Aim: find which of 11 crystals that contain nickel reaches a Fermi velocity of 2.87 ×10⁵ m/s, give or take 0.10 ×10⁵ m/s. Method PBEsol, program VASP, one crystal at a time. Before these calculations I had relaxed all crystal structures with LDA. I already have the mean atomic mass for each of them:

```
candidate              mean atomic mass (u)
MnNi (R-3m)                              57
Al2CoNi (P4/mmm)                         43
Ga2NiRu (P4/mmm)                         75
NiCu (P4/mmm)                            61
NiSiAs (half-Heusler)                    54
MnCoNiPt (Pmmm)                          92
FeCoNiPt (Pmmm)                          92
FeNi (R-3m)                              57
CoNiCuPt (Pmmm)                          94
NiPd (R-3m)                              83
NiCu (R-3m)                              61
```

Earlier results for crystals that contain nickel show that those with a higher mean atomic mass mostly have a lower Fermi velocity. I use this to choose the next candidate.

I begin with NiSiAs and get 5.81 ×10⁵ m/s.

The result is too high. Next is CoNiCuPt, with a mean atomic mass of 94 u, which is higher. It gives 2.56 ×10⁵ m/s.

Too low, so next a crystal with a lower mean atomic mass: MnCoNiPt, at 92 u. It gives 2.89 ×10⁵ m/s.

This is the crystal sought. Search finished after three runs.